The task is to find which of 12 crystals of space group R3 that contain oxygen has a minimum direct gap of 5.6 eV, give or take 0.1 eV. Each candidate is calculated in turn with mBJ, using VASP 6.6.1. The crystal structures used here had been relaxed beforehand with a different method, PBE. The following table shows the mean atomic mass of each candidate, a property available before the search begins.

```
candidate  mean atomic mass (u)
Sc3GaO6                    30.1
AlBi3O6                    75.0
ScAl2GaO6                  26.5
MgTi2GeO6                  28.9
MgZr2ZnO6                  36.8
NbCuWO6                    48.5
LaFe2BiO6                  55.6
TiCd2GeO6                  44.1
KLiTa2O6                   50.4
AlGa3O6                    33.2
HfZn2SnO6                  52.4
LiTa2HO6                   46.6
```

For crystals of space group R3 that contain oxygen, earlier results suggest a useful rule: where the mean atomic mass is higher, the minimum direct gap is mostly smaller. This helps decide which candidate to try.

First in line is LaFe2BiO6, with a result of 2.3 eV.

The last result lies below the target, which calls for a lower mean atomic mass. The candidate ScAl2GaO6, at 26.5 u, yields 6.1 eV.

Joining the last two results with a straight line points to a mean atomic mass near 30.3 u. The closest remaining candidate is Sc3GaO6, at 30.1 u, which yields 5.6 eV.

With this, the target of 5.6 eV is met within the tolerance, and the search among the crystals is over.